Uniaxial stress of TiS2 (CdI2 type) as a function of strain along [0001] under uniaxial stress

Calculations with rev-vdW-DF2 in VASP 6.6.1 are used to find the strain along [0001] under uniaxial stress at which the uniaxial stress of TiS2 (CdI2 type) comes to -0.509 GPa, allowing a deviation of 0.090 GPa. It should be understood that results can be obtained solely at -2, -1, +1 and +2 %.

The initial run is made at +2 %. It gives 0.679 GPa.

The next run uses -1 % and gives -0.454 GPa. This setting was chosen because the value so far was too high, and more stretching needs more tensile stress. The target is reached at -1 %, with -0.454 GPa. A total of two runs was needed.